# Searching crystals that contain boron for a wanted density

Among 13 crystals that contain boron, the task is to find one with a density of 7.44 g/cm³, within 0.20 g/cm³. Candidates were run with PBE in CP2K 2026.2, one by one.

The candidates are listed below together with their mean atomic mass, which was already available.

| candidate | mean atomic mass (u) |
|---|---|
| BN (rock salt) | 12 |
| Ga3In4BN8 (Pm) | 49 |
| TaAlB4 (Pmmm) | 42 |
| NbBC2 (P3m1) | 32 |
| AlBO3 (R-3c) | 17 |
| Na4BN2Cl (P4/mmm) | 21 |
| LiZnB2 (P-6m2) | 23 |
| Zr4Mo2BN (P-3m1) | 73 |
| YB6 (Pm-3m) | 22 |
| ScRh3B (Pm-3m) | 73 |
| SiPbB2O6 (R-3) | 35 |
| TiB (P4/mmm) | 29 |
| Ti6Sn2B (P-62m) | 59 |

Among crystals that contain boron, a higher mean atomic mass has mostly gone with a higher density in earlier results, and the search uses this.

1. First in line is NbBC2. Its density is 5.14 g/cm³.
2. Since the value is too low, the next candidate should have a higher mean atomic mass. That is Ti6Sn2B, at 59 u, and it yields 5.75 g/cm³.
3. Too low, so we looked for a higher mean atomic mass. The choice is Zr4Mo2BN, whose mean atomic mass is 73 u, and the result is 7.34 g/cm³.

This crystal meets the target of 7.44 g/cm³ and is the one we wanted. The search took three runs.